Search over strain along [010] under uniaxial stress for a set uniaxial stress in NiRuSi2 (P2_1)

At what strain along [010] under uniaxial stress does the uniaxial stress of NiRuSi2 (P2_1) reach -1.9 GPa, within 0.4 GPa? Calculations with MACE-MPA-0 in MACE 0.3.16 answer this. The settings that can be computed are -2, -1, +1 and +2 %.

The first calculation is done at +1 %. It gives 2.0 GPa. So far the result is too high. Since more stretching needs more tensile stress, the search moves to -1 %. The value there is -2.2 GPa. The search ends here, after two runs. The result is within the tolerance.